**Determination of the biaxial strain in the (001) plane at which CoNiW2 (Pmmm) attains a target volume per atom**

Calculations with PBE in GPAW were used to find the biaxial strain in the (001) plane that brings the volume per atom of CoNiW2 (Pmmm) to 13.419 Å³ within 0.020 Å³. The computed settings are restricted to 0, +0.75, +1.5 and +2.25 %.

The first run, at 0 %, gives 13.275 Å³. It is known that stretching a crystal usually gives it more volume. As the value so far is too low, the next run used +1.5 % and yielded 13.561 Å³. Drawing a straight line through the last two points places the target at about +0.76 %. The run at +0.75 %, the nearest available setting, gives 13.415 Å³. The deviation from the target of 13.419 Å³ is within the tolerance, and the search ends after three runs.